I looked among 12 films with (001) faces that contain nickel for a density of states near the Fermi level of 0.583 states/eV per atom, within 0.040 states/eV per atom. The density of states near the Fermi level was calculated for one candidate after another, with PBEsol in the unnamed plane-wave code. The following table shows, for every candidate, the mean nearest-neighbour distance known from earlier calculations.

| candidate | crystal structure | film | mean nearest-neighbour distance (Å) |
|---|---|---|---|
| Ni2Pt(001) | – | 12 Å, Ni at the surface | 2.5013 |
| NiSbSe(001) | P2_13 | 12.1 Å | 2.4328 |
| CoNiSiGe(001) | P2_1 | 13.6 Å | 2.3173 |
| NiSn(001) | Pnma | 8.7 Å | 2.5200 |
| NiPd2RuGe2(001) | P-4m2 | 19.2 Å | 2.4535 |
| Ga4Ni3(001) | C2/m | 4.6 Å | 2.3734 |
| Ni3Se4(001) | C2/m | 15.8 Å | 2.3319 |
| Ni2PtSi3(001) | – | 8 Å, Pt at the surface | 2.2873 |
| Ni2RuSi6(001) | Immm | 11.6 Å | 2.3480 |
| CoNi2PtSi2Ge2(001) | – | 9 Å, Pt at the surface | 2.3552 |
| Ni4Cu2Pt3(001) | – | 12 Å, Cu at the surface | 2.5317 |
| Ni3PtSi4(001) | – | 9 Å, Pt at the surface | 2.3404 |

For films with (001) faces that contain nickel, earlier results indicate that a larger mean nearest-neighbour distance mostly goes with a higher density of states near the Fermi level, and I chose the candidates with this in mind. The first candidate is NiPd2RuGe2(001), and its density of states near the Fermi level comes out as 0.858 states/eV per atom. Since the result is too high, the next candidate has a smaller mean nearest-neighbour distance. I chose Ga4Ni3(001) (2.3734 Å), which gives 0.565 states/eV per atom. So this is the crystal that the search was meant to find, reached after two runs.